This search looks for the strain along [001] under uniaxial stress that gives C (diamond) a lattice thermal conductivity at 300 K of 2447 W/(m K), within 10 W/(m K). Each run is a calculation with PBEsol in GPAW. Runs were possible at a fixed set of values, namely -0.8, 0, +0.8 and +1.6 %.

A first run at 0 % returns 2369 W/(m K).

This falls short of the target. With only one run, the right direction is unknown. A second run at -0.8 % gives 2443 W/(m K). It lies within the tolerance of the target. No further run is needed.